Target: a lattice parameter b of 4.612 Å (within 0.005 Å) for YScAlN3 (Imm2). The pressure is varied and each setting is calculated with PBE in CP2K. The entries for this crystal cover 0, 4, 8 and 12 GPa and no other settings.

At 0 GPa, the starting point, the result is 4.690 Å. The current result is too high, and pressure usually shortens the lattice parameters. The search therefore moves to 4 GPa. This gives 4.650 Å. Drawing a straight line through the last two runs puts the target near 7.8 GPa. The closest available setting is 8 GPa, which gives 4.614 Å. With this run the target of 4.612 Å is reached within the tolerance, after three runs in all.